# A search over the pressure for a chosen minimum direct gap of WO3 (Pbcn)

This search aims to find the pressure at which WO3 (Pbcn) attains a minimum direct gap of 1.51 eV, to within 0.01 eV, using PBEsol calculations in SIESTA. Before these calculations, the structures had been relaxed with HSE06. Only the settings 0, 4, 8 and 12 GPa were available for the calculations, and any answer must be drawn from them.

We begin at 0 GPa, which yields 1.36 eV. With the first run at a limit of the range and its value too low, the search could move in one direction only. It turned next to 8 GPa, and the result was 1.56 eV.

The target lies between the results at 0 GPa and 8 GPa, so the next run is at 4 GPa, between the two. It gives 1.51 eV. The result falls within the tolerance, which ends the search after three runs.